The strain along [001] under uniaxial stress at which Si (diamond) reaches a given volume per atom

The task is to find the strain along [001] under uniaxial stress at which Si (diamond) has a volume per atom of 20.27 Å³, within 0.02 Å³. The runs use r2SCAN in VASP. Only the following settings are available: -2, -1, 0, +1 and +2 %.

The search begins at -1 %, with a result of 20.03 Å³. Because stretching a crystal usually gives it more volume and the current value is too low, the next setting to try is +1 %. This yields 20.22 Å³. Not far enough yet. Continuing in the same direction, the run at +2 % gives 20.31 Å³. The search ends without a match. The target 20.27 Å³ falls between the results for +1 % and +2 %, two neighbouring settings. Neither lies within the tolerance. +2 % comes closest, at 20.31 Å³. Linear interpolation puts the target near +1.6 %.